Step by step: choosing the shear strain between [110] and [001] for a wanted band gap in GaSb (zinc blende)

For GaSb (zinc blende), we looked for the shear strain between [110] and [001] at which the band gap was 0.711 eV, give or take 0.005 eV. We ran HSE06 in VASP 6.6.1 at one setting after another. The structures used here came from an earlier relaxation with r2SCAN. We could only run calculations at 0, +0.75, +1.5 and +2.25 %, so we limited the search to these settings.

We started at 0 % and got 0.771 eV.

We had started at one end of the range, and the result there was already too high. Because no setting lay further out on that side, the search could only continue in the other direction. The next run used +0.75 % and returned 0.740 eV.

From the last two points, a straight line gave about +1.45 % for the target. The nearest available setting was +1.5 %. It gave 0.709 eV.

Since this was close enough to the target of 0.711 eV, no further runs were needed.

Here are all of the runs from this walkthrough, listed in the order they were made.

```
strain (%),band gap (eV)
0,0.771
0.75,0.740
1.5,0.709
```